My goal was a Fermi velocity of 6.424 ×10⁵ m/s for ZrMoC2 (P4/mmm), within 0.008 ×10⁵ m/s, by adjusting the biaxial strain in the (001) plane. I did the calculations in VASP at the MS2 level. I should mention that the geometries were relaxed beforehand with r2SCAN. I can't choose the setting freely. The runs can be done at -1.5, -0.75, 0, +0.75 and +1.5 % and at no other values.

I began with 0 %, which gave 6.368 ×10⁵ m/s.

That is too low, and from one run I couldn't tell which way to go, so I tried -0.75 % next. It gave 6.400 ×10⁵ m/s.

A straight line through the last two runs reaches the target at about -1.31 %. The nearest setting I could use was -1.5 %, and it gave 6.421 ×10⁵ m/s.

This is close enough to 6.424 ×10⁵ m/s, and the search ended with that run.